Finding the strain along [110] under uniaxial stress that gives Mo (bcc) the wanted uniaxial stress

Calculations with PET-OMat-S in UPET were used to determine the strain along [110] under uniaxial stress for which Mo (bcc) reaches a uniaxial stress of 2.7 GPa, within 0.3 GPa. Calculations are available only at -1, -0.5, +0.5 and +1 %, so the answer is limited to these settings.

We started at +0.5 %, which gives 1.3 GPa. So far the result is too low. Because more stretching needs more tensile stress, the search continued with +1 % and obtained 2.6 GPa. With this the target of 2.7 GPa is met within the tolerance, and the search is complete.